Search over pressure for a prescribed Debye temperature of TaAs (I4_1md)

To identify the pressure giving a Debye temperature of 368.16 K (tolerance 1.00 K) for TaAs (I4_1md), we performed PBEsol calculations in VASP 6.6.1 at several settings. Runs are available at 0, 4, 8 and 12 GPa and at no other settings.

Starting at 12 GPa, we obtain 384.98 K. Since the first run was made at an extreme setting and the value obtained was too high, the remaining settings all lie on one side. Of these, 4 GPa is the next, and it gives 372.02 K. From the last two runs, a linear estimate puts the target at approximately 1.6 GPa. At 0 GPa, the closest available setting, the value is 364.53 K. Neither 0 GPa nor 4 GPa, which are neighbours among the available settings, gives a result within the tolerance, although the target of 368.16 K lies between the two. The closer is 0 GPa, at 364.53 K. A straight-line estimate between the two results places the target at approximately 1.9 GPa.